Here, PBEsol calculations in VASP 6.6.1 locate the biaxial strain in the (0001) plane that gives TiFe2BiO6 (R3) a density of 6.873 g/cm³ to within 0.010 g/cm³. Runs are possible at -1, 0, +1 and +2 % only.

The search begins at 0 %, which yields 6.845 g/cm³.

The value so far is too low. Since stretching a crystal usually lowers its density, the search moves to -1 %, which gives 6.894 g/cm³. No available setting meets the target of 6.873 g/cm³. It lies between the results for the neighbouring settings -1 % and 0 %, neither of which comes close enough. The nearer one, -1 %, gives 6.894 g/cm³, and linear interpolation places the target near -0.6 %.